Screening crystals that contain aluminium for a target Debye temperature

The task is to find, among 17 crystals that contain aluminium, a crystal whose Debye temperature is 303.9 K to within 20.0 K. The Debye temperature is computed with PET-OMAD-S in UPET 0.3.1, one crystal after another. The table lists the mean atomic mass of the candidates, which is known in advance.

\begin{tabular}{lrr}
\hline
candidate & structure & mean atomic mass (u) \\
\hline
Al2InSb2As & P3m1 & 81.2 \\
Sc4AlN5 & Immm & 27.7 \\
LuAl2 & cubic Laves & 76.3 \\
Al3GaIr4 & Im-3m & 114.9 \\
AlCuO2 & P6\_3/mmc & 30.6 \\
Sc6AlInN8 & P2 & 32.7 \\
AlPO4 & I-4 & 20.3 \\
Ti2AlW & P4\_2/mmc & 76.6 \\
AlIn2As2P & I-4m2 & 72.9 \\
AlIn6BP6N2 & Imm2 & 58.8 \\
Al6Sb2AsP3 & P3m1 & 47.8 \\
Nb3Al5 & Pmmm & 51.7 \\
Al2Ga4As3P3 & C2 & 54.2 \\
AlGaSbAs & Pmm2 & 73.3 \\
Al2GaBiAs2 & P3m1 & 80.4 \\
AlGaIn4As2P4 & Cm & 69.1 \\
Al3NiPtRh & P4mm & 72.9 \\
\hline
\end{tabular}

Among crystals that contain aluminium, a higher mean atomic mass has so far mostly gone with a lower Debye temperature. This guides the choice of the next candidate.

The first candidate is Al2GaBiAs2, and its Debye temperature comes out as 252.6 K. The result is below target, so AlGaSbAs, with a lower mean atomic mass of 73.3 u, is next. It gives 292.5 K. This is the crystal that meets the target of 303.9 K, so the search is complete.